We sought, among 10 crystals of space group Pm, a crystal with an effective hole mass of 0.899 mₑ to within 0.030 mₑ. Candidates were calculated one after another with r2SCAN+D3(BJ) using the unnamed code.

The minimum direct gap of each candidate, known from earlier calculations, is listed in the following table.

```
candidate	minimum direct gap (eV)
Th2SeS5	2.217
AlIn3N4	0.759
W4Te3Se5	1.103
Mo4Se7S	1.307
Mg2ZnCdSe4	2.203
Au2C2SN2O	2.209
PtSnSe2S2	1.367
Sc3AlN4	2.002
GaIn3Se3S	0.970
Mo2SeS3	1.657
```

Earlier results for crystals of space group Pm show that those with a larger minimum direct gap mostly have a larger effective hole mass. This trend was used to guide the choice among the candidates.

The calculation for GaIn3Se3S, taken first, gives 0.277 mₑ. To raise the result, we selected a crystal with a larger minimum direct gap: Sc3AlN4, at 2.002 eV. Its calculation yields 0.418 mₑ. With the value below the target, the search moved to Au2C2SN2O, a crystal with a larger minimum direct gap (2.209 eV), which gives 0.922 mₑ. This agrees with the target of 0.899 mₑ within the tolerance, so this crystal is the one sought, identified after three runs.